## Finding the share of Al replaced by Ga that gives Al2O3 (R-3c) a chosen mean nearest-neighbour distance

For Al2O3 (R-3c), the mean nearest-neighbour distance should reach 1.8854 Å, within 0.0030 Å. The task is to find the share of Al replaced by Ga at which this happens. Each run is a PBEsol calculation in the unnamed code. We were limited to runs at 0, 25, 50, 75 and 100 %.

A first run is made at 25 %. It gives 1.8726 Å. This value is too low. One run does not show which way to go. So a second run is made at 50 %. It gives 1.8846 Å. The result matches 1.8854 Å within the tolerance. So the search stops after two runs.